Crystals of four elements: selection of a candidate by elastic constant C33

Among 13 crystals of four elements, one with an elastic constant C33 within 10.00 GPa of 188.16 GPa is sought. Calculations are performed with PET-MAD-S 1.6 in UPET for a single candidate at a time.

The candidates and their mean nearest-neighbour distance, as known from earlier calculations, are given in the table below.

```
candidate    structure  mean nearest-neighbour distance (Å)
ZrNb4C2N3         R-3m                                 2.21
ScAlGaN3          I4mm                                 2.02
BaScGeF         P4/nmm                                 2.71
Na4PI2N           P3m1                                 2.65
Cd4Hg3Te6Se        R3m                                 2.80
La2CuPdSb4       P-4m2                                 2.95
V6AlSiC4         P-6m2                                 2.12
MgCu2GeSe4       I-42m                                 2.43
Hf2CuAuSi4       P-4m2                                 2.61
CaPb2SbP          P3m1                                 2.92
Si5Ge5Sn2C2        R3m                                 2.25
Cd3TeSeS          P3m1                                 2.63
BaHfSiCl           R3m                                 2.87
```

Among crystals of four elements, a larger mean nearest-neighbour distance has in earlier results mostly gone with a lower elastic constant C33, and the selection is guided accordingly.

1. The first calculation, for MgCu2GeSe4, gives 75.13 GPa.
2. The value is below the target. A smaller mean nearest-neighbour distance is therefore sought, and ZrNb4C2N3 (2.21 Å) is calculated next, giving 386.34 GPa.
3. A straight line through the last two results puts the target at a mean nearest-neighbour distance of about 2.35 Å. Of the remaining candidates, Si5Ge5Sn2C2 comes closest, at 2.25 Å, and gives 189.80 GPa.

This result matches the target within the tolerance, so the crystal is the one being looked for. The search required three runs.